The task is to find, among 12 crystals of space group P3_121, one with a density of 5.446 g/cm³ to within 0.200 g/cm³. I run PBEsol in the unnamed code for one candidate after another. The mean atomic mass of all candidates is known beforehand. It is given in the following table.

```
candidate  mean atomic mass (u)
GeO2                      34.88
S                         32.06
GaPO4                     27.45
Te                       127.60
GaAsO4                    34.77
SnO2                      50.24
CdS                       72.23
TiO2                      26.62
SiO2                      20.03
CdTe                     120.00
Se                        78.97
GeSe2                     76.86
```

Among crystals of space group P3_121, a higher mean atomic mass has mostly gone with a higher density in earlier results, and this guides my choice.

For GeSe2, the first candidate, the density comes out as 4.894 g/cm³. Too low, so I move to a higher mean atomic mass and pick Se (78.97 u). The result is 5.439 g/cm³. The result lies within the tolerance, so this crystal is the one sought.